## Screening of crystals of four elements by mean nearest-neighbour distance

Calculations with PBE in CP2K were made, one candidate at a time, to find which of 14 crystals of four elements had a mean nearest-neighbour distance of 1.89 Å within 0.04 Å.

Each candidate's mean atomic mass, known beforehand, is given in the table below.

| candidate | structure | mean atomic mass (u) |
|---|---|---|
| Cs2SnPbI6 | P4/m | 135.31 |
| BaZr3Pb2O9 | Amm2 | 64.63 |
| ZrHf2TiN4 | I-4m2 | 69.01 |
| CsNaTa2O6 | P4/mmm | 61.38 |
| Hf2WMoN4 | C2/m | 86.60 |
| Ti3NbAl6Ni2 | P2/m | 42.98 |
| Ca2MgCdPd | Imm2 | 64.66 |
| TaCrWC | P-3m1 | 107.20 |
| GaBSO2 | Ima2 | 28.92 |
| Ca3BPO3 | P6_3/mmc | 26.25 |
| V2PtP2Br2 | C2/m | 74.10 |
| GeSb2Te2S2 | Imm2 | 90.78 |
| ZrHfTi2O8 | Pm | 41.12 |
| AlFeBi2O6 | R3 | 59.68 |

The choice was guided by earlier results for crystals of four elements, in which a higher mean atomic mass mostly went with a larger mean nearest-neighbour distance.

The calculation for GeSb2Te2S2, taken first, gave 2.65 Å. The result was too high. Next came ZrHfTi2O8, with a lower mean atomic mass of 41.12 u, which gave 1.90 Å. That result was within the tolerance, and the search among the crystals ended with this one.